### Protocol: the pressure needed for a target lattice parameter a of LaYTi2O6 (P4/mmm)

The question is at which pressure the lattice parameter a of LaYTi2O6 (P4/mmm) reaches 5.5238 Å, within 0.0050 Å. I answer it with MACE-MPA-0 calculations in MACE. My calculations are restricted to the settings 0, 3, 6 and 9 GPa, so I cannot evaluate any value in between.

I start at 0 GPa. The result is 5.5575 Å. The result so far is too high. Since pressure usually shortens the lattice parameters, I move to 3 GPa, which gives 5.5323 Å. I continue further in the same direction, to 9 GPa. The result is 5.4863 Å. Between 3 GPa and 9 GPa the target is crossed, so I choose 6 GPa next. The result is 5.5087 Å. I stop here with no setting inside the tolerance. The results for the adjacent settings 3 GPa and 6 GPa lie on either side of 5.5238 Å. Of these, 3 GPa comes closer, at 5.5323 Å. Interpolating linearly between them, I would expect the target at about 4.1 GPa.